**Tuning the mean nearest-neighbour distance of Ga3AlN4 (P3m1) by adjusting the biaxial strain in the (0001) plane**

The target is a mean nearest-neighbour distance of 1.9183 Å for Ga3AlN4 (P3m1), to within 0.0010 Å. Runs with LDA in VASP at different values of the biaxial strain in the (0001) plane are used to locate it. The available settings for this search are -0.5, 0, +0.5 and +1 %, so the answer has to be taken from these alone.

We begin at +1 %, which yields 1.9204 Å. Because stretching a crystal usually moves its atoms apart, a result that is too high tells us which side of the range to try next. We therefore choose 0 % and obtain 1.9108 Å. The target lies between the results at 0 % and +1 %, so the next run is at +0.5 %, between them. It gives 1.9156 Å. Between +0.5 % and +1 % the result passes the target of 1.9183 Å, but neither of these neighbouring settings lands within the tolerance. The best available result is 1.9204 Å, from +1 %. Linear interpolation places the target at roughly +0.78 %.